**Locating the biaxial strain in the (0001) plane at which Ge (R-3) attains a prescribed volume per atom**

The question here is at which biaxial strain in the (0001) plane the volume per atom of Ge (R-3) reaches 22.7 Å³, within 0.1 Å³, and calculations with GFN1-xTB in tblite are used to answer it. The calculations, however, can be carried out only at the settings 0, +1, +2 and +3 %, and the answer must therefore be sought among these values.

The first run, at 0 %, gives 22.4 Å³. It is known that stretching a crystal usually gives it more volume. With the current value too low, this fixes the side on which the search must continue, and the run with +2 % returned 23.0 Å³.

A linear estimate from the last two results places the target at about +1.0 %, so the next run is made at +1 %, the closest setting available, and gives 22.7 Å³. The value is within the tolerance, so the search stops at this point.